Which of 17 crystals that contain scandium has an effective hole mass of 1.23 mₑ, to within 0.04 mₑ? We calculate the effective hole mass for one candidate at a time, using LDA in CP2K. Note for beginners: the structures were not relaxed with the same method. That step was done beforehand with r2SCAN.

Before we begin, it helps to look at the band gap of each candidate, known from earlier calculations.

\begin{tabular}{lr}
\hline
candidate & band gap (eV) \\
\hline
YScInN3 (Cm) & 0.90 \\
ScB4N5 (R3m) & 1.25 \\
Sc3Al2N5 (C2/m) & 0.36 \\
Sc2AlN3 (Immm) & 0.35 \\
ScAlO3 (R3c) & 4.57 \\
LaSc3Bi2O9 (Cm) & 2.14 \\
Sc4InN5 (R-3m) & 0.36 \\
Sc2BN3 (P6\_3mc) & 2.20 \\
Sc3Zn2AlO8 (R-3m) & 3.13 \\
Sc3Ga3In2N8 (Pm) & 1.33 \\
Sc3Al3Ga2N8 (Cm) & 1.41 \\
Sc3Al3B2N8 (Pm) & 2.04 \\
Sc6AlInN8 (P2) & 0.63 \\
Sc4AlInN6 (C2/m) & 0.84 \\
YSc4InN6 (Cm) & 0.47 \\
YScAl2N4 (Pmmm) & 0.60 \\
ScAlIn2N4 (C2/m) & 1.46 \\
\hline
\end{tabular}

We can use earlier results for crystals that contain scandium here: those with a larger band gap mostly have a larger effective hole mass, so this guides the choice. The search starts with Sc2AlN3, for which we obtain 0.39 mₑ. The result is below the target, so the next candidate should have a larger band gap. We choose Sc3Ga3In2N8, with 1.33 eV, and get 0.80 mₑ. Fitting a straight line to the last two results, we expect the target near a band gap of 2.36 eV. We try Sc2BN3, the nearest remaining candidate at 2.20 eV, and get 4.30 mₑ. A linear estimate from the last two results suggests a band gap of about 1.44 eV. Among those left, ScAlIn2N4 is nearest at 1.46 eV. Its result is 0.46 mₑ. That falls short of the target, so we choose a candidate with a larger band gap, namely LaSc3Bi2O9 at 2.14 eV. The calculation gives 1.25 mₑ. LaSc3Bi2O9 meets the target with 1.25 mₑ.